The aim here is to identify, among 12 crystals of the CsCl type, a crystal whose maximum zone-centre phonon frequency without LO shift equals 56 cm⁻¹ within 9 cm⁻¹. Candidates are calculated one after another with r2SCAN in VASP 6.6.1.

The bulk modulus of each candidate is known from earlier calculations and is listed below.

\begin{tabular}{lr}
\hline
candidate & bulk modulus (GPa) \\
\hline
YHg & 73.5 \\
MgRh & 129.8 \\
TlI & 20.1 \\
YIr & 140.0 \\
VCr & 239.6 \\
CsI & 12.2 \\
MgAg & 71.4 \\
InPd & 133.0 \\
MgTi & 74.1 \\
CsBr & 15.6 \\
TiRu & 230.7 \\
NbW & 243.2 \\
\hline
\end{tabular}

The choice is guided by a trend in earlier results for crystals of the CsCl type: those with a higher bulk modulus mostly show a higher maximum zone-centre phonon frequency without LO shift.

The first calculation, for YIr, gives a maximum zone-centre phonon frequency without LO shift of 149 cm⁻¹.

The result lies above the target. A candidate with a lower bulk modulus is therefore selected, namely MgAg, at 71.4 GPa, and its calculation yields 207 cm⁻¹.

Contrary to the rule of thumb, the calculation for MgAg moves the result away from the target, so factors other than the bulk modulus must play a part. The search continues. To lower the result, the search moves to a lower bulk modulus, selecting CsI (12.2 GPa). The value obtained is 58 cm⁻¹.

This crystal is therefore the one sought, and the search ends.